**Matching a wanted elastic constant C11 within a set of crystals that contain nitrogen**

The question was which of 10 crystals that contain nitrogen had an elastic constant C11 of 217.6 GPa, within 10.0 GPa. The elastic constant C11 was calculated with PET-OMat-S in UPET 0.3.1, one candidate at a time.

For each candidate, the formation energy was available from previous calculations, as the table shows.

| candidate | structure | formation energy (eV/atom) |
|---|---|---|
| Hf2NCl | P-6m2 | -1.030 |
| In8P3N5 | P3m1 | 0.072 |
| Al4PN3 | P-43m | -0.970 |
| Ti3NbN4 | Pm-3m | -1.555 |
| LiCdN | half-Heusler | -0.001 |
| TaCrN2 | R-3m | -0.712 |
| Al5As2N3 | I-4m2 | -0.730 |
| YInN2 | P4/mmm | -0.739 |
| Al3RhN | Pm-3m | -0.496 |
| Hf2TiMoN4 | I4/mmm | -1.399 |

Earlier results for crystals that contain nitrogen had shown that those with a higher formation energy mostly had a lower elastic constant C11, and this guided the choice.

A first calculation, for LiCdN, gave an elastic constant C11 of 194.3 GPa.

Too low a value led to Al3RhN, whose formation energy of -0.496 eV/atom was lower. The calculation gave 214.7 GPa.

The crystal examined last was accordingly the one being looked for.